Screening crystals of space group Amm2 by mean nearest-neighbour distance

The task is to find which of 10 crystals of space group Amm2 has a mean nearest-neighbour distance of 2.13 Å, within 0.04 Å. The mean nearest-neighbour distance is calculated for one candidate at a time, with PBEsol in VASP 6.6.1. Each candidate's mean atomic mass is given in the following table.

| candidate | mean atomic mass (u) |
|---|---|
| AlB3N4 | 14.4 |
| KHf2BiO6 | 70.1 |
| Mg2ScCuS4 | 35.7 |
| CaCdPtSn | 116.6 |
| SrTiSi2Sn2 | 71.5 |
| RuWO5 | 52.1 |
| AlGaIn2SbAs3 | 84.1 |
| Li4SiSnSb4 | 66.2 |
| Ga8As5P3 | 64.1 |
| TaW2MoC4 | 86.6 |

The candidates are crystals of space group Amm2. For such crystals of space group Amm2, earlier results link a higher mean atomic mass with a larger mean nearest-neighbour distance in most cases. The choice relies on this link.

1. First candidate: RuWO5. The calculation gives 1.88 Å.
2. The value falls short. A higher mean atomic mass should help. KHf2BiO6 has 70.1 u and gives 2.13 Å.

That is the crystal looked for. No further candidates are needed.